# Crystals that contain indium: search for a set bulk modulus

The aim was to find which of 13 crystals that contain indium had a bulk modulus of 104.08 GPa, within 5.00 GPa. The bulk modulus was calculated with PET-OMat-S+D3(BJ) in UPET 0.3.1, one candidate at a time.

The following table gives the volume per atom of the candidates, as found in earlier calculations.

| candidate | structure | volume per atom (Å³) |
|---|---|---|
| Sr6AlInN6 | P-6 | 19.650 |
| In3BN4 | Cmc2_1 | 12.419 |
| Y3Al3InSbN8 | Pm | 13.853 |
| AlGa2In3N6 | P3m1 | 13.396 |
| Ga4In2Sb3As3 | P3m1 | 27.732 |
| Ga6In6TeSe5S6 | P31m | 25.780 |
| Ga3InTe4 | P3m1 | 31.070 |
| In8Te2Se3S3 | Cm | 29.764 |
| InSe | P6_3/mmc | 29.532 |
| AlGa2In3Se3S3 | Cm | 25.203 |
| Ga2In2TeSe3 | P3m1 | 28.168 |
| LaInSe3 | Pnma | 26.063 |
| Ga3InP4 | P-4m2 | 21.448 |

Since earlier results for crystals that contain indium had mostly paired a larger volume per atom with a lower bulk modulus, this relation was used to pick the next candidate.

The first candidate, Sr6AlInN6, gave a bulk modulus of 63.30 GPa. The value lay below the target. Y3Al3InSbN8, with a smaller volume per atom of 13.853 Å³, was calculated next and gave 104.54 GPa. With this result, the crystal that had been sought was found after two runs.